This section asks what biaxial strain in the (001) plane brings the in-plane stress of Sr2TaGaO6 (I4/m) to -1.4 GPa. A tolerance of 0.2 GPa applies, and the calculations use PET-OMat-S+D3(BJ) in UPET 0.3.1. Calculations are available only at -1, -0.5, +0.5 and +1 %.

Starting at +1 %, the calculation returns 2.4 GPa.
Because more stretching needs more tensile stress, the search can respond to a value that is too high in a definite way. It continues with +0.5 %. That run gives 1.2 GPa.
A linear estimate based on the two most recent runs gives about -0.58 %. The nearest setting available is -0.5 %, and the result there is -1.3 GPa.
This meets the target of -1.4 GPa within the tolerance. Three runs were needed in total.